### Selecting a crystal with a target shear modulus from crystals of space group Pm-3m that contain nitrogen

We searched 14 crystals of space group Pm-3m that contain nitrogen for a crystal whose shear modulus equals 117.78 GPa to within 6.00 GPa, calculating one candidate at a time with PBEsol in the unnamed plane-wave code.

For each candidate, the formation energy was already available from earlier calculations and is listed here.

| candidate | formation energy (eV/atom) |
|---|---|
| HfTi3N4 | −1.8782 |
| Sc3TiN4 | −2.0268 |
| Hf3CdN4 | −1.2923 |
| Y3CdN | −0.9482 |
| La3AlN | −0.7950 |
| MgHf3N4 | −1.7663 |
| Hf3CuN4 | −1.3727 |
| La3ScN | −0.5263 |
| GaCd3N | 0.4895 |
| Zr4AsN3 | −1.2316 |
| Sc3ZrN4 | −2.0886 |
| CdNi3N | −0.1474 |
| Sc3HfN4 | −2.1004 |
| Hf3SiN4 | −1.2874 |

Candidates were selected using the trend found earlier for crystals of space group Pm-3m that contain nitrogen: a higher formation energy mostly came with a lower shear modulus.

The first candidate was Y3CdN, for which the shear modulus came out as 62.85 GPa. The next candidate, Hf3CuN4, was chosen for its lower formation energy of −1.3727 eV/atom, because the previous value was too low. It gave 151.11 GPa. According to a linear estimate, the target corresponded to a formation energy of about −1.2124 eV/atom. The next candidate was Zr4AsN3 (−1.2316 eV/atom), which gave 117.81 GPa. This crystal met the requirement, and the search ended after three runs.